We search 14 single layers for an electron affinity of 4.5 eV, allowing 0.1 eV. The electron affinity of each candidate is computed separately with PBEsol+D3(BJ) in GPAW. Structures used here come from earlier relaxations with r2SCAN+D3(BJ). Below is the band gap of each candidate, as obtained in earlier calculations.

```
candidate  band gap (eV)
InSe                1.55
BiSb3Se6            0.59
CdI2                2.41
MgZnI4              2.31
SnSe2               0.78
AuBr                1.98
Bi2Te3              0.91
GeAsSe              1.96
Ge3Sb2O9            4.16
GaSe                2.03
PbI2                2.54
CaMg2Cl6            5.49
Bi2Se3              0.86
SnS2                1.56
```

Among single layers, a larger band gap has mostly gone with a smaller electron affinity in earlier results, and the search uses this as a guide. We begin with CdI2, which gives 3.9 eV. Too low. The next choice is InSe, whose band gap of 1.55 eV is smaller, and its result is 4.4 eV. This crystal falls within the tolerance and is therefore the match. The search took two runs.